This page records a search for the strain along [001] under uniaxial stress that brings the mean nearest-neighbour distance of ZrNbMn (Imma) to 2.7194 Å (tolerance 0.0020 Å), using PBE as implemented in VASP. Results can be obtained at -1.6, -0.8, 0, +0.8 and +1.6 %, but not at intermediate or further settings.

Starting at 0 %, the calculation returns 2.7081 Å. So far the value is too low. It is known that stretching a crystal usually moves its atoms apart. The search therefore continues with +0.8 %, and the result is 2.7188 Å. As this lies within the tolerance around the target value, 2.7194 Å, the search stops here after two runs.